# Mean nearest-neighbour distance of SrTiO3 (cubic perovskite) as a function of pressure

Calculations in VASP with PBEsol are used here. They should find the pressure at which SrTiO3 (cubic perovskite) reaches a mean nearest-neighbour distance of 2.103 Å, within 0.001 Å. For this search, the available settings are 0, 1.5, 3, 4.5 and 6 GPa. Values in between cannot be calculated.

Run one is at 4.5 GPa. It yields 2.093 Å. Here the result is too low. It is known that pressure usually brings the atoms closer together. Following this, we try 1.5 GPa. It yields 2.104 Å. Close enough. The target of 2.103 Å is reached, and the search ends after two runs.